Here it is shown how the biaxial strain in the (0001) plane can be found at which the volume per atom of LiTaO3 (R3c) equals 10.913 Å³ to within 0.040 Å³. Each run is a calculation with PBE in VASP. It should be kept in mind that runs are possible at -2.4, -1.2, 0, +1.2 and +2.4 % and at no other settings.

A value of 11.220 Å³ is found in the first run, which is made at +2.4 %.

So far the result is too high. It is known that stretching a crystal usually gives it more volume. Accordingly, 0 % is tried next, and 10.842 Å³ is obtained.

Since the target falls between the values found at 0 % and +2.4 %, a setting between them is chosen next: +1.2 %. This gives 11.027 Å³.

For the target of 10.913 Å³, the two neighbouring settings 0 % and +1.2 % bracket the value, but each misses it by more than the tolerance. The closest result is therefore taken: 10.842 Å³, obtained with 0 %. A linear estimate places the target at about +0.5 %.